# Which pressure gives the wanted lattice parameter c for KLiNb2O6 (R32)

Target: a lattice parameter c of 13.81 Å for KLiNb2O6 (R32), within 0.01 Å. I vary the pressure and calculate with PBE, using SIESTA. I have no settings other than 0, 3, 6 and 12 GPa to work with.

I begin with 0 GPa and get 13.88 Å. I need to correct a value that is too high. Given that pressure usually shortens the lattice parameters, the setting to try is 6 GPa. It yields 13.74 Å. A straight line through the last two runs reaches the target at about 3.0 GPa. The nearest setting available is 3 GPa, which gives 13.81 Å. That is within the tolerance, so I stop here.